At which biaxial strain in the (0001) plane does the minimum direct gap of GeBi2Sb2Te7 (P3m1) come to 0.274 eV, within 0.009 eV? We answer this with rev-vdW-DF2 calculations in VASP. Calculations can be run at -1, 0, +1 and +2 % and at no other settings.

Run 1 at 0 % gives 0.246 eV. The value is too low. With one run the direction is unknown, so we try +1 %, which gives 0.203 eV.

The last two runs, joined by a straight line, point to about -0.7 %. The nearest setting available is -1 %, which gives 0.291 eV. Neither -1 % nor 0 %, adjacent among the available settings, comes within tolerance of the target, although 0.274 eV lies between their results. The nearer one is -1 % (0.291 eV). Interpolating linearly, the target would be reached at about -0.6 %.